PBEsol calculations in VASP are used to identify, among 11 crystals of space group I4/mmm, a crystal whose minimum optical phonon frequency equals 145.9 cm⁻¹ within 7.0 cm⁻¹. One candidate is calculated at a time. Below, the candidates are given with the bulk modulus known from earlier calculations.

| candidate | bulk modulus (GPa) |
|---|---|
| Nb2Ru | 233.3 |
| ZrFe2Si2 | 198.3 |
| ScCu2 | 114.7 |
| Al4CuMo | 111.0 |
| Ti2VC3 | 284.6 |
| CaRh2Ge2 | 116.9 |
| K2Na2I2O | 17.7 |
| Cr2In | 176.8 |
| V2Ga | 172.9 |
| Sr2Bi | 27.3 |
| Sr2ZnN2 | 72.3 |

For crystals of space group I4/mmm, it is known from earlier results that the minimum optical phonon frequency is mostly higher where the bulk modulus is higher. This relation is applied when candidates are chosen.

The first candidate, V2Ga, yields a minimum optical phonon frequency of 216.5 cm⁻¹.

The result lies above the target, and the next candidate is therefore Al4CuMo, whose bulk modulus is lower at 111.0 GPa. A value of 48.9 cm⁻¹ is obtained.

A linear estimate from the last two results puts the target near a bulk modulus of 146.8 GPa. The nearest remaining candidate, CaRh2Ge2, with 116.9 GPa, yields 146.0 cm⁻¹.

This result is within the tolerance, so this crystal was identified as the one sought.